# Screening crystals that contain arsenic for a target formation energy

Which of the 9 crystals that contain arsenic reaches a formation energy of −0.309 eV/atom, within 0.050 eV/atom? We answer this by calculating candidates one at a time with SevenNet-0 in SevenNet 0.13.0.

The following table lists the mean atomic mass of each candidate, known before the search.

| candidate | mean atomic mass (u) |
|---|---|
| KMg2Zn2AsO3 (Amm2) | 38 |
| ScAl2GaAs4 (P4/mmm) | 59 |
| MgAs2H4O8 (P-1) | 20 |
| Ga2Sb2As3P (R3m) | 80 |
| In6Sb2AsP3 (P31m) | 92 |
| Al3Ga2SbAs4 (R3m) | 64 |
| Al3GaAs2P2 (Pm) | 45 |
| In2SbAs (P3m1) | 107 |
| In6SbAsP4 (C222) | 84 |

A useful guide comes from earlier results for crystals that contain arsenic: where the mean atomic mass is higher, the formation energy is mostly higher as well.

For the first candidate, MgAs2H4O8, the result is −1.375 eV/atom. Too low. We therefore moved to a higher mean atomic mass and took Ga2Sb2As3P, with 80 u. It yields −0.081 eV/atom. The last two results define a straight line that reaches the target at a mean atomic mass of about 69 u. Among those left, Al3Ga2SbAs4 is closest (64 u), and its result is −0.382 eV/atom. The search has ended without a match. Taken together, the results so far and the rule that guided the search place the wanted crystal at mean atomic mass between 64 u and 80 u, but none of the untried candidates falls in that range. The nearest result came from Al3Ga2SbAs4, at −0.382 eV/atom.